Tuning CaTi2PbSO5 (Amm2) to a chosen volume per atom by varying the pressure

The question here is at which pressure the volume per atom of CaTi2PbSO5 (Amm2) reaches 14.7 Å³, within 0.1 Å³. We answer it with PET-OMat-S calculations in UPET. Runs can be done at 0, 2.5, 5 and 10 GPa, but not at any setting in between or beyond.

At 0 GPa, the first result is 15.2 Å³. Physics helps here: pressure lowers the volume per atom. As the current value is too high, we move to 5 GPa. The result is 14.4 Å³. A linear estimate from the last two runs points to about 3.1 GPa. We use 2.5 GPa, the nearest setting we can run, and obtain 14.7 Å³. This lies within the tolerance, and we stop here after three runs.